**Matching a set effective electron mass within a group of crystals of three elements**

Task: find which of 10 crystals of three elements has an effective electron mass of 0.38 mₑ within 0.01 mₑ, calculating the effective electron mass with LDA in CP2K 2026.2 for one candidate at a time. Earlier calculations give the band gap of each candidate:

```
candidate                   band gap (eV)
NaAlO2 (P6_3/mmc)                    1.84
Al4AsP3 (R3m)                        1.24
Al3InO6 (R-3)                        3.83
Si3SnO8 (P3m1)                       3.59
ZnCdTe2 (P3m1)                       0.77
ScInN2 (Pmn2_1)                      1.63
RbPbBr3 (cubic perovskite)           1.33
GaInN2 (Pmc2_1)                      0.56
RbMnF3 (cubic perovskite)            2.48
Zr2SN2 (P6_3/mmc)                    0.49
```

Guide: for crystals of three elements, earlier results show a larger effective electron mass mostly where the band gap is larger.

For RbPbBr3, tried first, the effective electron mass comes out at 0.17 mₑ.

Below the target, so a larger band gap is needed: RbMnF3, at 2.48 eV, gives 0.45 mₑ.

A straight line through the last two results puts the target at a band gap of about 2.19 eV. Nearest among those left is NaAlO2 (1.84 eV), which gives 0.37 mₑ.

So this crystal is the one sought.